**Searching crystals that contain bismuth for a target density**

For 11 crystals that contain bismuth, PBE calculations in VASP 6.6.1 determine the density one crystal at a time until one matches 7.36 g/cm³ within 0.20 g/cm³.

The mean atomic mass is available in advance for every candidate and appears in the table below.

| candidate | structure | mean atomic mass (u) |
|---|---|---|
| Sn2Bi3O3 | Pmmm | 114 |
| Li2Bi | cubic Laves | 74 |
| Bi2Se3 | P4/mmm | 131 |
| BiTe2 | cubic Laves | 155 |
| Bi3S | Fm-3m | 165 |
| CaCu4Bi | P-6m2 | 84 |
| BiTe3 | R-3m | 148 |
| Ge3BiH4 | Pm-3m | 54 |
| RuBi | P4/mmm | 155 |
| In4BiSb3 | I-42m | 129 |
| CaCu4Bi | F-43m | 84 |

Among crystals that contain bismuth, a higher mean atomic mass mostly goes with a higher density, according to earlier results. The search uses this to pick candidates.

We start with Ge3BiH4, whose density comes out as 6.78 g/cm³.

That is too low, so the next candidate has a higher mean atomic mass: Li2Bi, at 74 u. It gives 5.70 g/cm³.

The result for Li2Bi moves away from the target, against the rule of thumb, so the mean atomic mass is not all that counts. To raise the value, the next candidate is CaCu4Bi (P-6m2), with a higher mean atomic mass of 84 u. It gives 7.42 g/cm³.

The result falls within the tolerance of the target, so this crystal is the one sought, found after three runs.